Which of 10 crystals with the rock-salt structure reaches a bulk modulus of 40.6 GPa, within 10.0 GPa? To answer this, the bulk modulus is computed with CHGNet 0.3.0 in the chgnet package for one candidate at a time.

The table below lists the volume per atom of each candidate, as known from earlier calculations.

```
candidate  volume per atom (Å³)
LaAs                       29.0
SnSe                       27.8
GeC                        10.3
LaP                        27.1
LaSb                       34.8
LaBi                       36.4
ZnS                        16.7
LaN                        18.6
MoC                        10.5
YAs                        24.8
```

In earlier results for crystals with the rock-salt structure, crystals whose volume per atom is larger mostly have a bulk modulus that is lower, which serves as a guide for the selection.

For YAs, the first crystal calculated, the bulk modulus is 66.2 GPa. Since the result lies above the target, a crystal with a larger volume per atom is taken next: LaP, at 27.1 Å³, which gives 75.8 GPa. Here the rule of thumb fails: LaP moves the result away from the target, showing that the volume per atom alone does not determine it. The workflow continues with another candidate. With the last result too high, LaAs is chosen next for its larger volume per atom of 29.0 Å³. Its calculation gives 73.2 GPa. This is too high, so the next candidate should have a larger volume per atom. The choice is LaSb, whose volume per atom is 34.8 Å³, and it gives 33.4 GPa. The result matches the target of 40.6 GPa within the tolerance, so the search stops with this crystal.